Task: find the pressure at which CsPbI3 (cubic perovskite) has a minimum direct gap of 1.85 eV, give or take 0.03 eV. Each run uses G0W0@PBE in VASP 6.6.1. The calculations used structures already relaxed with a different method, PBE. Calculations can be run at 0, 2, 3 and 4 GPa, and at no other setting.

To begin, we take 0 GPa. This yields 2.25 eV.

The first setting was the outermost one available. Its value was too high. So the remaining choices all lie on one side. We try 2 GPa next and obtain 1.87 eV. At 2 GPa the result, 1.87 eV, is on target. We stop here, after two runs.